I looked for the share of Hf replaced by Ti at which the volume per atom of HfSiC2 (R3m) reaches 13.0 Å³, within 0.1 Å³, by calculating it with PET-MAD-S 1.6+D3(BJ) in UPET. Only 0, 33.3, 66.7 and 100 % can be used as settings.

Starting at 66.7 %, I obtain 12.0 Å³.

The result falls short of the target, but from one run I cannot tell whether to increase or decrease the setting. A second run at 33.3 % gives 12.5 Å³.

The change was in the right direction but too small. Going further, to 0 %, gives 13.0 Å³.

The value is within the tolerance, so the search was complete after three runs.